Our candidates are 10 crystals that contain nitrogen. The goal is a minimum direct gap of 1.23 eV, within 0.05 eV. Each calculation uses PBE in CP2K and covers one crystal.

The table below gives the known mean atomic mass of each candidate.

| candidate | mean atomic mass (u) |
|---|---|
| Sc3In2N5 (C2/m) | 43.5 |
| Sc2GaInN4 (Pmm2) | 41.3 |
| InAlN2 (R-3m) | 42.5 |
| Li6Br3N (I4/m) | 29.5 |
| Al3GaIn2N6 (Cm) | 38.7 |
| Ti4SN4O (Cm) | 29.6 |
| Sc3GaN4 (Cm) | 32.6 |
| GaAlN2 (Pmc2_1) | 31.2 |
| GaSbN2 (P3m1) | 54.9 |
| Ta3N5 (Cmcm) | 76.6 |

Earlier results give us a rule of thumb for crystals that contain nitrogen. When the mean atomic mass is higher, the minimum direct gap is mostly smaller. This guides which candidate we try.

We begin with Ti4SN4O and get 1.99 eV.

That is too high. So next we pick a crystal with a higher mean atomic mass: Sc3In2N5, at 43.5 u. It gives 1.51 eV.

Using a straight line through the last two results, we aim for a mean atomic mass near 51.6 u. The best match left is GaSbN2, at 54.9 u. It gives 0.67 eV.

So far the results point to a window. The wanted crystal should have its mean atomic mass between 43.5 u and 54.9 u. That follows from the data and from the rule we searched by. But no untried candidate sits in that window, so the search closes empty. Closest so far: Sc3In2N5, with 1.51 eV.